Hunting for a particular elastic constant C33 among crystals of space group I4/mmm

Calculations with HSE06 in the unnamed code, made one candidate at a time, are used to find which of 11 crystals of space group I4/mmm reaches an elastic constant C33 of 393 GPa, within 10 GPa. Previous calculations supply the formation energy of all the candidates, gathered in the table below.

| candidate | formation energy (eV/atom) |
|---|---|
| InNi3 | -0.0155 |
| Nb2V | 0.0523 |
| Zr3C2N | -1.3411 |
| Al4Co2CuRu | -0.5175 |
| Hf3C2N | -1.3615 |
| Zr2N2O | -2.2653 |
| TaNbGe | -0.4226 |
| AlHg2 | 0.1420 |
| Pt3Re | -0.0790 |
| ZrCo2Si2 | -0.6779 |
| Al4Co2RhRu | -0.8066 |

Looking at earlier results for crystals of space group I4/mmm, a higher formation energy generally comes with a lower elastic constant C33. This trend, limited to crystals of space group I4/mmm, shapes the search. The search opens with Al4Co2CuRu, and the result is 278 GPa. The last result is too low. Going to a lower formation energy means Zr3C2N, with -1.3411 eV/atom, and its result is 530 GPa. A straight line through the last two results puts the target at a formation energy of about -0.8933 eV/atom. The nearest of the remaining candidates is Al4Co2RhRu, at -0.8066 eV/atom, and it gives 402 GPa. Al4Co2RhRu meets the target with 402 GPa, after three runs.